Which biaxial strain in the (001) plane gives Cu2SiS3 (Cmc2_1) a band gap of 1.845 eV, to within 0.010 eV? TASK runs in GPAW settle this. The geometries come from a prior relaxation with HSE06. Runs are possible only at the following settings: -3, -2, -1 and 0 %.

A first run at 0 % yields 1.984 eV.

An extreme setting was tried first, and its value is too high. The search therefore moves to the remaining side, starting with −2 %, which yields 1.850 eV. The result is close enough to 1.845 eV, and the search is complete after two runs.